Identification of a crystal with a given elastic constant C44 among crystals of 5 elements

The question addressed was which of 9 crystals of 5 elements attains an elastic constant C44 of 65.4 GPa, within 2.0 GPa. The elastic constant C44 was calculated successively for single candidates, using LDA with the unnamed plane-wave code.

The table below gives the formation energy of each candidate, as obtained in earlier calculations.

| candidate | structure | formation energy (eV/atom) |
|---|---|---|
| YNbSiGeO8 | I-4m2 | -2.9709 |
| Na2Li2Ta3NbO12 | R3 | -2.9332 |
| YNbSiGeS8 | I-4m2 | -0.9441 |
| KNaTaNbO6 | R3 | -2.8997 |
| NbAlSiGeO8 | I-4m2 | -2.7187 |
| ScNbSiGeO8 | I-4m2 | -2.9526 |
| Na2Li2TaNb3O12 | R3 | -2.8654 |
| NaLiTaNbO6 | R3 | -2.8988 |
| LaNbSiGeO8 | I-4m2 | -2.8545 |

Among crystals of 5 elements, a higher formation energy has mostly been found together with a lower elastic constant C44 in earlier results. The choice of the next candidate is guided by this. The first candidate was YNbSiGeS8, for which an elastic constant C44 of 35.8 GPa was obtained. A result below the target was obtained, so NbAlSiGeO8 was selected, having a lower formation energy of -2.7187 eV/atom. The calculation gave 51.7 GPa. The value falls short of the target. Accordingly, YNbSiGeO8, whose formation energy is lower at -2.9709 eV/atom, was calculated next and yielded 89.6 GPa. A linear estimate from the last two results placed the target at a formation energy of about -2.8099 eV/atom. The nearest candidate left was LaNbSiGeO8 (-2.8545 eV/atom), which gave 64.4 GPa. This crystal is therefore the one that was sought, and the search is ended.